Finding a crystal of a chosen bulk modulus among crystals that contain phosphorus

A search is made among 14 crystals that contain phosphorus for a bulk modulus of 44.62 GPa, within 2.00 GPa. One candidate at a time is calculated, with PET-OMAD-S in UPET. Known formation energy of the candidates, from previous calculations:

```json
[
  {"candidate": "HfP", "structure": "rock salt", "formation energy (eV/atom)": -1.32},
  {"candidate": "LiYZnP2", "structure": "Pmmm", "formation energy (eV/atom)": -0.78},
  {"candidate": "NaZnP", "structure": "P4/nmm", "formation energy (eV/atom)": -0.41},
  {"candidate": "Al8AsP7", "structure": "Cm", "formation energy (eV/atom)": -0.28},
  {"candidate": "Al3Ga3Sb5P", "structure": "P3m1", "formation energy (eV/atom)": -0.13},
  {"candidate": "Cd2As3P", "structure": "C2", "formation energy (eV/atom)": -0.05},
  {"candidate": "Mg2GeSnP4", "structure": "I-4", "formation energy (eV/atom)": -0.29},
  {"candidate": "Al3In2Sb2P3", "structure": "Cm", "formation energy (eV/atom)": -0.24},
  {"candidate": "Al2AsP", "structure": "P4/mmm", "formation energy (eV/atom)": -0.28},
  {"candidate": "CdSnBiP", "structure": "R3m", "formation energy (eV/atom)": 0.03},
  {"candidate": "AlGa2In2P5", "structure": "I-4m2", "formation energy (eV/atom)": -0.34},
  {"candidate": "Al4AsP3", "structure": "R3m", "formation energy (eV/atom)": -0.53},
  {"candidate": "Al5As2P2N", "structure": "R3m", "formation energy (eV/atom)": -0.47},
  {"candidate": "Lu3ZrP4", "structure": "Pm-3m", "formation energy (eV/atom)": -1.40}
]
```

Among crystals that contain phosphorus, a higher formation energy has mostly gone with a lower bulk modulus in earlier results. The choice is guided by this.

The first candidate is Al4AsP3, with a bulk modulus of 78.96 GPa.

To bring the result down, Cd2As3P is calculated next, with a higher formation energy of −0.05 eV/atom. It gives 42.78 GPa.

The target of 44.62 GPa is met by this crystal. The search is complete after two runs.